### Tuning the biaxial strain in the (0001) plane to reach a chosen density in RbLaAsCl (R3m)

Here is the question. At which biaxial strain in the (0001) plane does the density of RbLaAsCl (R3m) reach 4.103 g/cm³, within 0.005 g/cm³? We answer it with SevenNet-0 calculations in SevenNet. Nothing between the listed points is computed. The available settings are -1, -0.5, 0, +0.5 and +1 %.

The search begins at 0 %, which gives 4.051 g/cm³. Right now we are too low. From physics, stretching a crystal usually lowers its density. So the next run should use -0.5 %. That run gives 4.075 g/cm³.

From a straight line through the last two runs, the target sits at roughly -1.08 %. Running at -1 %, the closest option, gives 4.100 g/cm³. This meets the target 4.103 g/cm³ within the tolerance. No more runs are needed.